# On the choice of share of Mo replaced by Ta for a specified lattice parameter b in Pt3IrMo4 (Pmm2)

Calculations with LDA, carried out in VASP 6.6.1, are used to find the share of Mo replaced by Ta at which Pt3IrMo4 (Pmm2) has a lattice parameter b of 4.441 Å, to within 0.002 Å. At settings other than 0, 6.25, 12.5 and 25 %, no runs could be done.

A first run is made at 6.25 %. It gives 4.432 Å. As the value is too low and its dependence on the setting is not yet known, a second calculation is performed at 12.5 %. It yields 4.441 Å. The result therefore agrees with the target of 4.441 Å within the tolerance, and no further run is needed.